To establish the biaxial strain in the (0001) plane at which the in-plane stress of ZnSnPb2O5 (P3m1) equaled 3.4 GPa to within 0.4 GPa, a series of rev-vdW-DF2 calculations was run in VASP. Only the settings -1.6, -0.8, +0.8 and +1.6 % were available for the calculations.

A first calculation was performed at +0.8 % and yielded 1.7 GPa. The next step followed from the fact that more stretching needs more tensile stress. Given that the value so far was too low, +1.6 % was evaluated and produced 3.2 GPa. This value fell within the tolerance, so the search was concluded after two runs.